Which of 9 crystals of four elements has a mean nearest-neighbour distance of 2.59 Å, within 0.02 Å? We compute the mean nearest-neighbour distance one candidate at a time with r2SCAN in VASP. Each candidate with its known mean atomic mass:

| candidate | structure | mean atomic mass (u) |
|---|---|---|
| HfTiTa2Si8 | Pm | 68 |
| CdHg3Te2Se2 | Cmm2 | 141 |
| Sr2MgWO6 | Fm-3m | 48 |
| NbCu3Te2S2 | Cmm2 | 75 |
| TaNbMo2As8 | Pm | 89 |
| Mn2FeNiO6 | R3 | 32 |
| MgGeSbAs | Ama2 | 73 |
| HfTiW2Si4 | Pm | 88 |
| AlInAu2Sb4 | P222 | 128 |

Earlier results show that, for crystals of four elements, the mean nearest-neighbour distance is mostly larger when the mean atomic mass is higher. This guides which candidate comes next.

Starting with MgGeSbAs, the mean nearest-neighbour distance comes out as 2.54 Å.

Below the target, hence HfTiW2Si4 next, whose mean atomic mass of 88 u is higher. Result: 2.51 Å.

HfTiW2Si4 took the value further from the target despite its mean atomic mass, so the rule of thumb has limits here. We continue. Since the value is too low, we pick AlInAu2Sb4 with its higher mean atomic mass (128 u) and obtain 2.83 Å.

By a straight line through the last two results, the target lies at a mean atomic mass of about 98 u. The closest remaining crystal, TaNbMo2As8 (89 u), gives 2.58 Å.

That matches 2.59 Å within tolerance, and this crystal is the one looked for, found after four runs.